The goal was to identify which of 15 crystals of three elements has a refractive index of 1.38 to within 0.04. For this purpose, the refractive index was calculated with PBEsol in VASP, one candidate after another.

The following table gives, for each candidate, the band gap known from earlier calculations.

| candidate | structure | band gap (eV) |
|---|---|---|
| TiSnO3 | Amm2 | 1.181 |
| Cs3RbBr4 | Im-3m | 4.184 |
| Y2Hf2O7 | C2/m | 4.327 |
| NaLi3H4 | Pm-3m | 3.254 |
| ZnCd2F6 | P-3m1 | 2.740 |
| ZrSiO4 | Pmmm | 1.440 |
| Hf2SN2 | P6_3/mmc | 0.804 |
| Tl2CdCl4 | I4/mmm | 2.662 |
| ScInN2 | I-42d | 1.850 |
| ZrSnO4 | I4_1/a | 3.153 |
| NaYS2 | R-3m | 2.139 |
| Nb2MoO8 | Cmm2 | 1.294 |
| Cs2PtCl4 | P4/mmm | 2.067 |
| CaSiF6 | Fm-3m | 7.494 |
| Si2N2O | Imm2 | 4.749 |

The choice of candidates was guided by earlier results for crystals of three elements, in which a larger band gap mostly goes together with a lower refractive index.

For the first candidate, Y2Hf2O7, we obtain a refractive index of 1.92.

As the value lies above the target, the search continued with CaSiF6, which has a larger band gap of 7.494 eV and gives 1.36.

Its value matches the target of 1.38 within the tolerance, so this is the crystal that was sought.